Searching crystals of three elements for a chosen effective hole mass

Which of 12 crystals of three elements has an effective hole mass of 3.28 mₑ, within 0.10 mₑ? The effective hole mass is calculated with PBE in the unnamed code, one candidate at a time. The table below gives the band gap of every candidate, taken from earlier calculations.

\begin{tabular}{lr}
\hline
candidate & band gap (eV) \\
\hline
NaBiO2 (C2/m) & 1.6 \\
Si5GeN8 (Pm) & 3.9 \\
MgSn5O6 (P3m1) & 0.9 \\
Nb2Pd3Se8 (Pbam) & 0.6 \\
Na2SO4 (Cmcm) & 4.9 \\
SiCO4 (C222\_1) & 6.4 \\
Al2MoO6 (P4\_2/mnm) & 0.9 \\
Sc3InN4 (Pm-3m) & 0.5 \\
NaNbS3 (R3c) & 0.9 \\
Ba2CaCl6 (I4/mmm) & 4.7 \\
HfSnO4 (P-3m1) & 2.1 \\
CsS2O6 (R-3m) & 0.8 \\
\hline
\end{tabular}

In crystals of three elements, as earlier results show, the effective hole mass mostly rises with the band gap: a larger band gap goes with a larger effective hole mass. This guides the search.

1. The first candidate is Sc3InN4. Its effective hole mass comes out as 0.55 mₑ.
2. Since the value is too low, Na2SO4 is chosen next for its larger band gap, 4.9 eV. It gives 3.78 mₑ.
3. A straight line through the last two results puts the target at a band gap of about 4.2 eV. Of the remaining candidates, Si5GeN8 comes nearest, with 3.9 eV, and gives 1.11 mₑ.
4. Joining the last two results by a straight line suggests a band gap of about 4.7 eV. Ba2CaCl6, at 4.7 eV, is the nearest remaining candidate and gives 2.10 mₑ.

No match was found. Judging by the results so far and the rule behind the search, the band gap of the wanted crystal should lie between 4.7 eV and 4.9 eV. No candidate left to try has a band gap in that interval. The closest was Na2SO4, at 3.78 mₑ.